Our task is to locate the strain along [110] under uniaxial stress that brings the transverse strain of SrC2 (I4/mmm) to −0.40 %, within 0.04 %, by means of CHGNet 0.3.0 calculations in the chgnet package. The admissible settings for a run are -2, -1, +1 and +2 %. No other values can be treated.

The first run, at +1 %, gives −0.19 %. Because a crystal that is stretched in one direction usually shrinks across it, a result that is too high tells us on which side of the current setting to look. The next run uses +2 % and yields −0.39 %. The result is within the tolerance, so the target of −0.40 % is met and no further runs are needed.